**Adjusting the thickness of a film with (110) faces to set the ionisation energy of BP (zinc blende)**

Let us ask at what thickness of a film with (110) faces the ionisation energy of BP (zinc blende) equals 5.502 eV, allowing a tolerance of 0.004 eV. The answer comes from calculations with PBE, made in the unnamed plane-wave code. Calculations are available only at the following settings: 6.4, 11.3, 16.1 and 20.9 Å.

The first run, at 11.3 Å, gives 5.556 eV. The value is too high. Since one run alone does not show which way to go, we make a second at 20.9 Å, which gives 5.491 eV. Between the results at 11.3 Å and 20.9 Å lies the target, so we calculate next at 16.1 Å, which lies between them, and find 5.502 eV. This lies within the tolerance of the target, so the search ends after three runs.